Using r2SCAN in the unnamed code, we calculate the transverse strain of TiCoSb (half-Heusler) at several settings of the strain along [110] under uniaxial stress, looking for the one that gives -0.314 % within 0.070 %. Runs are available at -2.4, -1.2, +1.2 and +2.4 % and at no other settings.

The first run, at -1.2 %, gives 0.343 %.
The value so far is too high. We know that a crystal that is stretched in one direction usually shrinks across it, so the next setting to try is +1.2 %. It gives -0.323 %.
This is within the tolerance of the target, so the search ends here after two runs.